### Matching a required density within a set of crystals that contain platinum

Which of 9 crystals that contain platinum reaches a density of 9.667 g/cm³, within 0.200 g/cm³, is settled by calculation. With PBEsol in Quantum ESPRESSO 7.5, the candidates are treated one at a time. The table below gives the mean atomic mass of each candidate, which is known beforehand.

| candidate | mean atomic mass (u) |
|---|---|
| CoPtW6 (Pm-3) | 169.63 |
| Cu2Pt (I4/mmm) | 107.39 |
| NiPtSi2 (Pmn2_1) | 77.49 |
| MnCoPt2 (P3m1) | 126.01 |
| NiPtMo (Imm2) | 116.57 |
| LaPtSb (half-Heusler) | 151.92 |
| ScPt2Sn (Heusler) | 138.46 |
| Ni5Pt (C2/m) | 81.42 |
| CoPdPt2Si2Ge2 (I4mm) | 94.62 |

Among crystals that contain platinum, a higher mean atomic mass has mostly gone together with a higher density in earlier results, and the search makes use of this.

For MnCoPt2, the first candidate, the calculation gives a density of 15.354 g/cm³. The result lies above the target. We therefore turn to a crystal with a lower mean atomic mass, namely NiPtSi2 (77.49 u), and obtain 9.585 g/cm³. This crystal satisfies the search, which ends here after two runs.